Using WC in SIESTA, the minimum direct gap is calculated candidate by candidate until one of the 12 crystals that contain nitrogen comes within 0.1 eV of 3.4 eV. These calculations start from structures that had already been relaxed with PBEsol.

Already available for all candidates is the mean atomic mass, given in this table.

| candidate | structure | mean atomic mass (u) |
|---|---|---|
| Ga2CdGeN4 | I-4 | 47.56 |
| YAl4BN6 | P3m1 | 24.31 |
| GaInN2 | R-3m | 53.14 |
| Si3Ge3N8 | Cc | 29.59 |
| AlB4N5 | R3m | 14.03 |
| CaPCN | R3m | 24.27 |
| TaNbN2 | Pc | 75.47 |
| GaAlN2 | R-3m | 31.18 |
| Ga3AlN4 | P3m1 | 36.52 |
| YScInN3 | Imm2 | 48.45 |
| Hf3Ge3N8 | P-6 | 61.82 |
| SiGeN2O | P2_1 | 28.95 |

Among crystals that contain nitrogen, a higher mean atomic mass has mostly gone with a smaller minimum direct gap in earlier results, and the search uses this as a guide. Starting with SiGeN2O, the calculation gives 3.9 eV. That is too high, so a crystal with a higher mean atomic mass comes next: Ga3AlN4, with 36.52 u. It gives 2.4 eV. A linear estimate from the last two results gives a mean atomic mass of about 31.47 u. With 31.18 u, GaAlN2 is the closest of the remaining crystals, and it yields 2.8 eV. The result falls short of the target. Moving to a lower mean atomic mass, the next candidate is Si3Ge3N8 (29.59 u), which gives 3.4 eV. The search ends here, since this crystal meets the target of 3.4 eV.